Selection of a crystal with a specified static permittivity from crystals that contain nitrogen

Among 15 crystals that contain nitrogen, one with a static permittivity of 8.95, within 1.00, was sought. The static permittivity was calculated for one candidate at a time with VASP at the PBEsol level. The table below gives the minimum direct gap of each candidate, as obtained in earlier calculations.

```
candidate         minimum direct gap (eV)
TlNO3 (R3m)                          2.98
Ge2SiN4 (Imma)                       2.33
BaSrBrN (R3m)                        1.49
MgSiN2 (R-3m)                        5.14
KCNO (Pbcm)                          4.72
LuScIn2N4 (P2/m)                     1.98
Si5GeN8 (R-3m)                       2.33
Th2SeN2 (I4/mmm)                     1.73
ZrSiN2O (Cc)                         3.36
TiCdN2 (I-42d)                       2.55
ScAl2GaN4 (R3m)                      2.22
Li4HN (I4_1/a)                       2.30
Al5InN6 (R3)                         2.90
ScAl2N3 (Immm)                       2.17
ScGa2N3 (P3m1)                       2.09
```

The selection is guided by earlier results for crystals that contain nitrogen, in which a larger minimum direct gap mostly went with a lower static permittivity.

Ge2SiN4 was calculated first, yielding a static permittivity of 14.07.

Since the last result was too high, a candidate with a larger minimum direct gap was taken. For Al5InN6 (2.90 eV), 9.28 was obtained.

This crystal meets the tolerance and is recorded as the result of the search, which required two runs.